# Finding a crystal with a set band gap among crystals of space group R3m

Which of these 9 crystals of space group R3m has a band gap of 4.221 eV, within 0.060 eV? To answer that, the candidates were calculated one at a time with PBE+D3(BJ) in ABINIT. The crystal structures themselves had been relaxed beforehand with a different method, PBEsol. For each candidate, the mean atomic mass is already known, as listed below.

| candidate | mean atomic mass (u) |
|---|---|
| GaInSb2 | 107 |
| Al2O3 | 20 |
| SiSnC2 | 43 |
| SiPbC2 | 65 |
| GeSiC2 | 31 |
| GaInP2 | 62 |
| AlInP2 | 51 |
| Si3Sn2C5 | 38 |
| GaInAs2 | 84 |

Among crystals of space group R3m, a higher mean atomic mass has mostly gone with a smaller band gap in earlier results. I used that to guide the choice.

Starting with GeSiC2, the calculated band gap is 1.438 eV.

Too low, so the next choice is a crystal whose mean atomic mass is lower. That is Al2O3, at 20 u, and it comes out at 4.233 eV.

This crystal is the answer, since its result is within the tolerance of the target.